Among 13 crystals of four elements, I looked for one with a Young's modulus of 149 GPa, within 8 GPa, calculating the Young's modulus with SevenNet-0 in SevenNet for one candidate at a time.

Earlier calculations provide the formation energy for all of the candidates, which I list here.

\begin{tabular}{lrr}
\hline
candidate & structure & formation energy (eV/atom) \\
\hline
Hf2GeSnO8 & P2/m & -2.593 \\
ScGa2InO6 & Cm & -2.250 \\
Na2CuGe2O6 & P2\_1/c & -1.563 \\
ScMn2AlAs & I4mm & -0.449 \\
TaAlCoIr & P4mm & -0.635 \\
Cs2TiPCl & P-6m2 & -0.819 \\
Y2TaNbO8 & C2 & -3.211 \\
Sr2HfTiO6 & P4/mmm & -3.277 \\
SrZrAl2O6 & P4/mmm & -2.935 \\
Li2Zn2PN & R3m & -0.316 \\
Fe2Ni2PdPt3 & Pmm2 & -0.087 \\
Ti2NiSe2S2 & C2/m & -1.066 \\
KNaBi2O6 & R3 & -1.208 \\
\hline
\end{tabular}

For crystals of four elements, earlier results indicate that the Young's modulus is mostly lower where the formation energy is higher. The choice of candidates followed this. Starting with TaAlCoIr, I obtained a Young's modulus of 122 GPa. That is too low, so I took a crystal with a lower formation energy next: Ti2NiSe2S2, with a formation energy of −1.066 eV/atom. It gave 97 GPa. The value for Ti2NiSe2S2 departed from the target rather than approaching it. The formation energy therefore cannot be all that matters, but the search continued. As the value was too low, I moved to Na2CuGe2O6, whose formation energy of −1.563 eV/atom is lower. It gave 45 GPa. This went against the rule of thumb: with Na2CuGe2O6, the value moved further from the target. Evidently the formation energy is not the only factor, and I continued. To bring the value up, the next crystal needed a lower formation energy. I took SrZrAl2O6, with −2.935 eV/atom, and the result was 277 GPa. From a linear estimate through the last two results, a formation energy of about −2.178 eV/atom would be needed. The nearest candidate left was ScGa2InO6, at −2.250 eV/atom, giving 142 GPa. That result identifies the crystal I was looking for, and no further candidates were examined.